### Identification of a crystal with a given minimum direct gap from among crystals that contain carbon

Among 12 crystals that contain carbon, one is sought whose minimum direct gap equals 3.453 eV within 0.100 eV. The candidates are calculated one after the other with PBEsol in VASP. The table below lists the mean nearest-neighbour distance of each candidate, as obtained in earlier calculations.

| candidate | mean nearest-neighbour distance (Å) |
|---|---|
| LiCO2 (P2_1/c) | 1.45 |
| Si2GeC3 (P3m1) | 1.90 |
| Li6SeC (R-3m) | 2.18 |
| CaH2CS3Cl (C2/m) | 1.76 |
| TaRuCN (R3m) | 2.06 |
| Na2Zn2SeC (P4mm) | 2.45 |
| SiGeSnCO8 (Imm2) | 1.58 |
| Mg2HgC3N6 (C2/m) | 1.49 |
| SiC2N4 (Pn-3m) | 1.28 |
| LuAl2CNO (R-3m) | 1.99 |
| Si3CO8 (Cmmm) | 1.69 |
| ScH3C3O6 (R3m) | 1.27 |

The choice is guided by earlier results for crystals that contain carbon: where the mean nearest-neighbour distance is larger, the minimum direct gap mostly takes a smaller value.

The search begins with TaRuCN. Its minimum direct gap is calculated to be 0.442 eV. The value is too low. Taking ScH3C3O6 next, whose mean nearest-neighbour distance is 1.27 Å and thus smaller, gives 3.430 eV. The result matches the target of 3.453 eV within the tolerance, so this crystal is the one looked for, found after two runs.